Among 14 crystals of space group P-3m1, I looked for one with a bulk modulus of 228 GPa within 8 GPa, calculating the bulk modulus with SevenNet-l3i5 in SevenNet 0.13.0 for one candidate at a time. The volume per atom of every candidate is known from earlier calculations and is given in the following table.

| candidate | volume per atom (Å³) |
|---|---|
| Hf3Mo3Si2C4 | 13.241 |
| Mn9AgIr2N3 | 12.078 |
| Ag3Bi2SbTe6 | 29.600 |
| YSc2N3 | 12.608 |
| Cu2SiSnO4 | 12.453 |
| CdCu2SnO4 | 15.176 |
| Al3CuPt | 15.743 |
| Zr3Mo3Si2C4 | 13.472 |
| Ti3Mo3Si2C4 | 12.056 |
| TiTa2Co9 | 11.994 |
| Sr3MgNb2O9 | 13.370 |
| TiTaNbC3 | 10.973 |
| TiV2MoN4 | 9.519 |
| AlInCu2Se4 | 24.776 |

Within crystals of space group P-3m1, earlier calculations show that the bulk modulus mostly moves against the volume per atom, such that a larger volume per atom means a lower bulk modulus. The search followed this trend.

I began with Al3CuPt and found a bulk modulus of 125 GPa.

The result lies below the target, which calls for a smaller volume per atom. I took TiV2MoN4, at 9.519 Å³, and its calculation gave 242 GPa.

Drawing a straight line through the two most recent points, I expect the target at a volume per atom of roughly 10.264 Å³. I therefore calculated TiTaNbC3, whose volume per atom of 10.973 Å³ is the closest left, and obtained 282 GPa.

With TiTaNbC3, the value went the wrong way, despite the rule of thumb. I conclude that the volume per atom is not all that counts, and I continued with the remaining candidates. Since the result is above the target, the next candidate was CdCu2SnO4, with a larger volume per atom of 15.176 Å³. This gave 94 GPa.

A linear estimate from the last two results places the target near a volume per atom of 12.180 Å³. The nearest remaining candidate is Mn9AgIr2N3, with 12.078 Å³, which gave 229 GPa.

This agrees with 228 GPa within the tolerance, so no further candidates needed to be examined.